Our target is an elastic constant C11 of 193 GPa, within 8 GPa, among 13 crystals of space group I-4m2. Candidates are calculated one at a time with PET-OMAD-S in UPET.

The mean nearest-neighbour distance of each candidate is known from earlier calculations and is listed below.

| candidate | mean nearest-neighbour distance (Å) |
|---|---|
| Ga3AsN2 | 2.0631 |
| YSc2InN4 | 2.2346 |
| AlGa2P3 | 2.3582 |
| MgCd4SeS4 | 2.5141 |
| BaSrSi4 | 2.6316 |
| Ga2BP3 | 2.1861 |
| AlIn6As7 | 2.6019 |
| In3AsN2 | 2.2640 |
| Ga3AsP2 | 2.3759 |
| Y2AlGa2N5 | 2.0229 |
| Al3AsN2 | 2.0182 |
| Zn4BeTe5 | 2.5770 |
| Hg5TeSe4 | 2.6772 |

Among crystals of space group I-4m2, a larger mean nearest-neighbour distance has mostly gone together with a lower elastic constant C11 in earlier results. This trend guides which candidate we try next.

Calculating AlGa2P3 first, we find an elastic constant C11 of 148 GPa. The result falls short of the target, which points to a smaller mean nearest-neighbour distance. We therefore take Ga2BP3 (2.1861 Å) and obtain 190 GPa. This is within the tolerance of the target value, so this crystal is the one we were looking for, found after two runs.